For ZnS (P6_3mc), I searched for the biaxial strain in the (10-10) plane that gives a volume per atom of 18.99 Å³ within 0.04 Å³, using calculations with PBEsol in GPAW. Only -2, -1, 0, +1 and +2 % could be used as settings in my runs.

For a starting point I chose 0 %. This gave 19.20 Å³. The value so far was too high. Since stretching a crystal usually gives it more volume, I moved to -1 %, which gave 18.98 Å³. Since this lies within the tolerance, I took it as the final result and stopped. Between the runs, the value should pass exactly 18.99 Å³ at about -0.95 %, according to an interpolation.